Matching the mean nearest-neighbour distance of Rb3As (P6_3/mmc) to a target through the biaxial strain in the (0001) plane

We searched for the biaxial strain in the (0001) plane that brings the mean nearest-neighbour distance of Rb3As (P6_3/mmc) to 3.566 Å within 0.001 Å, using MACE-MPA-0 in MACE 0.3.16. The calculations are limited to -2, -1, 0, +1 and +2 %.

Starting at 0 %, we obtain 3.556 Å. The value so far is too low. Since stretching a crystal usually moves its atoms apart, the next setting is +2 %, which gives 3.569 Å. As the target falls between the results for 0 % and +2 %, the run at +1 % is next, with 3.564 Å. Neither +1 % nor +2 %, which are neighbours among the available settings, gives a result within tolerance, although 3.566 Å lies between the two. The nearest result is 3.564 Å, from +1 %. Interpolating linearly gives about +1.4 %.